Sought: a crystal among 12 crystals of space group P3m1 with a band gap of 0.73 eV, to within 0.07 eV. Calculations use MS2 in GPAW, one candidate after another. Geometries come from a prior relaxation with PBEsol. Already available for each candidate is its mean atomic mass, as follows.

\begin{tabular}{lr}
\hline
candidate & mean atomic mass (u) \\
\hline
NaAsTeSe & 76.12 \\
In2Cu2Ag2Au3 & 129.26 \\
AlIn3N4 & 53.43 \\
Cd4SeS3 & 78.10 \\
MgZn2CdS4 & 49.46 \\
Ga3SbAsP & 72.80 \\
Al3As2P & 43.63 \\
NaPTeSe & 65.13 \\
Ga3As2N & 62.17 \\
Ti2W3CN4 & 71.53 \\
NiAuPdSn & 120.20 \\
Ga2BAs3 & 62.50 \\
\hline
\end{tabular}

Earlier results for crystals of space group P3m1 show that those with a higher mean atomic mass mostly have a smaller band gap, and this guides the choice. First up is MgZn2CdS4, with a result of 2.08 eV. That is too high, so a crystal with a higher mean atomic mass comes next: NiAuPdSn, with 120.20 u. It gives 0.00 eV. Too low, so the search moves to a lower mean atomic mass. Cd4SeS3, at 78.10 u, gives 1.12 eV. No untried candidate has a mean atomic mass between 78.10 u and 120.20 u, which is where the results so far and the search rule put the wanted crystal. The search therefore stops. Its closest result was 1.12 eV, for Cd4SeS3.